The aim is to find the pressure at which Mg2Pb (antifluorite) has a lattice parameter a of 6.9112 Å to within 0.0100 Å. Each run is a PET-OMat-S calculation in UPET. Only 0, 2, 4 and 6 GPa can be used as settings for the runs.

The search begins at 2 GPa, with a result of 6.7884 Å. The search moves to 0 GPa, because the value is too low and pressure usually shortens the lattice parameters. The result there is 6.9116 Å.

The tolerance is met, and the search concludes. Interpolation between the runs puts the exact value of 6.9112 Å at about 0.01 GPa.